To find the share of Pb replaced by Ge at which the lattice parameter a of PbO2 (rutile) is 4.873 Å, within 0.030 Å, I ran a series of calculations with PBEsol in VASP. Runs are possible only at 0, 25, 50, 75 and 100 %, so that is the set of settings to choose from.

At 0 %, the first calculation came out at 5.000 Å. Because the run at the end of the range already gave too high a value, the remaining candidates all lay on one side of it. Of those, 25 % was next, and it gave 4.869 Å. Since this lies within the tolerance, the search was complete after two runs.